Among 12 crystals that contain gallium, a crystal with an effective hole mass of 0.27 mₑ (tolerance 0.05 mₑ) was sought. Each candidate was calculated in turn with r2SCAN+D3(BJ)-ATM in the unnamed plane-wave code.

Previously calculated band gaps of the candidates are listed below.

```
candidate	structure	band gap (eV)
Ga3InAs4	P-43m	0.6
Zn3Ga3SbAs2S3	Cm	1.1
GaIn3Se4	Cm	0.9
Ga4TeSe2S	Cm	1.3
Sc3GaO6	R3	4.9
GaN	wurtzite	2.4
Y2AlGa2InN6	P1	2.6
Ga4Te2SeS	Cm	1.1
LiGaSe2	I-42d	2.8
GaCuSeS	Cc	1.0
GaInSe2	R3m	0.9
AlGaAg2S4	I-4	2.1
```

Among crystals that contain gallium, earlier data showed band gap and effective hole mass mostly rising together: a larger band gap usually meant a larger effective hole mass. Candidates were picked accordingly.

1. Run one was done for Ga4TeSe2S and gave 0.37 mₑ.
2. Too high. The next candidate, GaCuSeS, had a smaller band gap (1.0 eV) and gave 0.34 mₑ.
3. The value was above the target. GaIn3Se4 followed, with a smaller band gap of 0.9 eV, and yielded 0.25 mₑ.

This crystal satisfied the criterion, and the search was closed.